We want to know at what share of S replaced by Te the band gap of In2SeS (single layer) comes to 1.419 eV, give or take 0.020 eV. To find out, we run PBE in GPAW. You can pick from 0, 25, 50, 75 and 100 %, and no other settings are possible for the runs.

Starting at 75 %, we obtain 1.330 eV.

The value is below the target, but from a single run we cannot tell the direction. A second run at 25 % gives 1.490 eV.

The linear estimate from the last two runs is about 47 %. At 50 %, the nearest available setting, we get 1.410 eV.

That is close enough to 1.419 eV, and the search ends after three runs.

To keep track of what was done, the runs are summarised here in the order they were made.

```
share replaced (%)	band gap (eV)
75	1.330
25	1.490
50	1.410
```